Calculations with PBEsol in the unnamed plane-wave code were made, one candidate at a time, to find which of 12 films that contain sulfur reached an ionisation energy of 5.8 eV, within 0.1 eV.

Before the search, the band gap of every candidate was available from earlier work, and these values were tabulated as follows.

```
candidate,crystal structure,film,band gap (eV)
Mg6Se5S(010),C2/m,17.2 Å,1.1
Zn5TeSe2S2(100),Imm2,6.0 Å,1.4
GaAg2BS4(100),I-4,5.5 Å,1.3
In4CdSb4S(11-20),R3m,9.1 Å,0.9
Ag3AsS4(100),Pmn2_1,15.5 Å,0.8
ZnCd2Hg2S5(010),Cm,4.1 Å,1.8
In3BiS6(010),P2_1/m,7.7 Å,1.3
InTlS2(100),I4/mcm,7.7 Å,1.3
Zn3Hg2TeS4(11-20),–,"8 Å, Te at the surface",1.5
Cd5TeSeS3(11-20),R3m,4.2 Å,2.0
ZnS(11-20),R3m,5.7 Å,2.7
GeSnSeS(11-20),R3m,4.0 Å,1.1
```

For films that contain sulfur, a larger band gap had mostly coincided with a higher ionisation energy in earlier results, so candidates were selected with this in mind.

1. The search began with Zn3Hg2TeS4(11-20), which gave 5.5 eV.
2. This was too low, so a crystal with a larger band gap was tried next: ZnCd2Hg2S5(010), with a band gap of 1.8 eV. It gave 5.8 eV.

This crystal met the target within the tolerance, which concluded the search after two runs.